At which biaxial strain in the (0001) plane does the density of Ge2Bi2Te5 (P-3m1) reach 7.09 g/cm³? A deviation of 0.01 g/cm³ is allowed. The runs use rev-vdW-DF2 in VASP. The settings at which a calculation may be performed are restricted to -2.4, -1.6, -0.8 and 0 %.

At -2.4 %, the first run yields 7.27 g/cm³. So far the result was too high. It is known that stretching a crystal usually lowers its density. That pointed to -1.6 % as the next setting. The run gave 7.21 g/cm³. Draw a straight line through the last two results. It meets the target near 0.00 %. The closest setting is 0 %, which gives 7.09 g/cm³. The target is met within the tolerance. That ends the search after three runs.

The table below lists every run. The runs appear in the order in which they were made.

```
strain (%)	density (g/cm³)
-2.4	7.27
-1.6	7.21
0	7.09
```